Here the task is to tune the strain along [0001] under uniaxial stress until the volume per atom of ZrSiC2 (R3m) is 13.23 Å³, within 0.01 Å³. The runs are done with PBEsol in ABINIT. Keep in mind that runs exist for 0, +0.75, +1.5 and +2.25 % only.

The first run, at 0 %, gives 13.13 Å³. We move to +1.5 %, since the value so far is too low and stretching a crystal usually gives it more volume. This run gives 13.23 Å³. That meets the target of 13.23 Å³ within the tolerance, and the search ends.